The thickness of a film with (100) faces that gives NbWSi4 (C2/m) a chosen density of states near the Fermi level

At which thickness of a film with (100) faces does the density of states near the Fermi level of NbWSi4 (C2/m) reach 0.51 states/eV per atom? A deviation of 0.02 states/eV per atom is allowed. The runs use PBE in CP2K. A separate method was used for the structures. They were relaxed with PBEsol first. The settings at which a calculation may be performed are restricted to 4, 8, 12 and 16 Å.

The first run is at 8 Å. It gives 0.60 states/eV per atom. The value is too high. With one run, the direction is open. A second run at 12 Å yields 0.50 states/eV per atom. The value is close enough to the target. No further runs are needed.